This search looks for the share of In replaced by Ga at which the lattice parameter c of In4Sb3P (Cm) comes to 7.666 Å, within 0.030 Å, using MACE-MPA-0 in MACE. The search is limited to the settings 0, 25, 50, 75 and 100 %.

The first run, at 25 %, gives 7.793 Å.
To find the direction after a result above the target, we run at 75 % and obtain 7.532 Å.
The last two runs, joined by a straight line, point to roughly 49 %. At 50 %, the nearest available setting, the result is 7.674 Å.
This value falls within the tolerance, and the search concludes.